Our question concerns CaSb2O6 (P-31m): for which biaxial strain in the (10-10) plane is its volume per atom equal to 13.44 Å³, within a tolerance of 0.02 Å³? We answer it by calculation, using Quantum ESPRESSO with PBEsol. It should be kept in mind that runs are possible at 0, +0.8, +1.6 and +2.4 % and at no other settings.

Our starting point is +2.4 %, which gives 13.89 Å³.

Our result is too high, and we use what is known to decide the next step. As stretching a crystal usually gives it more volume, the appropriate setting is +0.8 %. With it we obtain 13.60 Å³.

Assuming a straight line through the two most recent points, we expect the target at about -0.08 %. The run at 0 %, the nearest available setting, gives 13.45 Å³.

The result meets the target of 13.44 Å³ within the tolerance, and no further runs are needed.